**Finding the biaxial strain in the (001) plane that gives W4Se3S5 (Pm) a chosen in-plane stress**

The in-plane stress of W4Se3S5 (Pm) should come to -2.14 GPa, within 0.30 GPa. The question is which biaxial strain in the (001) plane achieves this. Runs with PBE+D3(BJ) in VASP 6.6.1 are used to find out. Only -1, -0.5, +0.5 and +1 % can be used. Other settings are not available for runs.

A first calculation at -0.5 % gives -1.40 GPa.

So far the result is too high. Since more stretching needs more tensile stress, the search moves to -1 %. That run gives -2.86 GPa.

Settings -1 % and -0.5 % are adjacent. One result lies above -2.14 GPa and the other below. Neither falls within the tolerance. The search stops here. The nearest result is -2.86 GPa, from -1 %. A straight-line estimate for the target is about -0.75 %.